## Adjusting share of Te replaced by Se to reach a chosen mean nearest-neighbour distance in Cd2Pb3Te5 (C2/m)

Goal for Cd2Pb3Te5 (C2/m): find the share of Te replaced by Se that gives a mean nearest-neighbour distance of 3.074 Å, to within 0.010 Å. Runs are done in SevenNet at the SevenNet-0 level. Runs can be done only at 0, 20, 60, 80 and 100 %.

At 80 % the result is 2.898 Å. Since the value is too low and the trend is unknown, a test run follows at 60 %: 2.919 Å. Not yet at the target, though the trend is right. At 20 % the result is 3.014 Å. The step helped but fell short. Next is 0 %, with 3.071 Å. Target reached, and the search ends after four runs.